### Tuning the density of HfTiCN (P4/mmm) by biaxial strain in the (001) plane

Goal: find the biaxial strain in the (001) plane at which HfTiCN (P4/mmm) has a density of 9.219 g/cm³, within 0.020 g/cm³. We use PET-OMat-S calculations in UPET 0.3.1. Values are available at -1, 0, +1 and +2 %. Other settings have no entries.

First run: at 0 %, 9.380 g/cm³. The current value is too high. The next setting is +2 %, because stretching a crystal usually lowers its density. The result is 9.085 g/cm³. A linear estimate from the last two runs gives about +1.1 %. We run at the nearest setting, +1 %, and get 9.231 g/cm³. This is within the tolerance. The search ends here.